### A crystal with the wanted formation energy, picked from crystals that contain cadmium

We want a crystal with a formation energy of -0.283 eV/atom, within 0.060 eV/atom, from a list of 11 crystals that contain cadmium. Method: PBEsol, program: SIESTA 5.4.2, one candidate per run. From earlier calculations we already know the mean nearest-neighbour distance for every candidate. Here they are:

```json
[
  {"candidate": "CsCd4As3", "structure": "P4/mmm", "mean nearest-neighbour distance (Å)": 2.8595},
  {"candidate": "In8CdAu", "structure": "C222", "mean nearest-neighbour distance (Å)": 2.8657},
  {"candidate": "GaInCdO4", "structure": "R3m", "mean nearest-neighbour distance (Å)": 2.0482},
  {"candidate": "Mg3Cd3P4", "structure": "P-42m", "mean nearest-neighbour distance (Å)": 2.6239},
  {"candidate": "Zn2CdWO6", "structure": "Imm2", "mean nearest-neighbour distance (Å)": 1.9378},
  {"candidate": "CdHg4Te5", "structure": "I-4m2", "mean nearest-neighbour distance (Å)": 2.8401},
  {"candidate": "ZnCdO2", "structure": "P-4m2", "mean nearest-neighbour distance (Å)": 2.0342},
  {"candidate": "Mg2Zn5CdO8", "structure": "P1", "mean nearest-neighbour distance (Å)": 1.9872},
  {"candidate": "MgCdHg2Te4", "structure": "Pmm2", "mean nearest-neighbour distance (Å)": 2.8122},
  {"candidate": "Mg3Zn2CdS6", "structure": "P3m1", "mean nearest-neighbour distance (Å)": 2.4059},
  {"candidate": "ZnCd3HgTe4Se", "structure": "C222", "mean nearest-neighbour distance (Å)": 2.6696}
]
```

In earlier results for crystals that contain cadmium, those with a larger mean nearest-neighbour distance mostly showed a higher formation energy. So we lean on the mean nearest-neighbour distance when choosing. Starting with GaInCdO4: -1.596 eV/atom. Below target. Next is MgCdHg2Te4, with a larger mean nearest-neighbour distance (2.8122 Å). Result: -0.351 eV/atom. From a straight line through the last two results, we'd want a mean nearest-neighbour distance near 2.8539 Å. CsCd4As3 comes nearest (2.8595 Å) and gives -0.263 eV/atom. This is the crystal we were looking for, found after three runs.